We look for a density of 6.93 g/cm³, within 0.10 g/cm³, among 9 crystals that contain tungsten. The candidates are calculated one after the other with PBE+D3(BJ), run in VASP.

The mean atomic mass is already known for every candidate. It is listed below.

| candidate | structure | mean atomic mass (u) |
|---|---|---|
| WSe3 | P4/nmm | 105 |
| PtW3Se6S2 | P3m1 | 107 |
| W3MoSe4S4 | Cm | 91 |
| ReWTe4 | Pm | 147 |
| WMo3Se8 | P-6m2 | 92 |
| W2TeSe3 | P-3m1 | 122 |
| WSnTeS3 | P3m1 | 88 |
| W4Te5Se3 | Pm | 134 |
| Ta3WSe8 | Imm2 | 113 |

Earlier results for crystals that contain tungsten show that those with a higher mean atomic mass mostly have a higher density. We use this to guide the choice.

The search opens with Ta3WSe8, whose density turns out to be 8.95 g/cm³. The value is above the target. We therefore choose W3MoSe4S4, which has a lower mean atomic mass of 91 u, and obtain 8.12 g/cm³. Too high. To bring the value down, we move to a lower mean atomic mass. The next candidate is WSnTeS3 with 88 u, and it gives 6.90 g/cm³. That is close enough to 6.93 g/cm³, and the search ends with this crystal.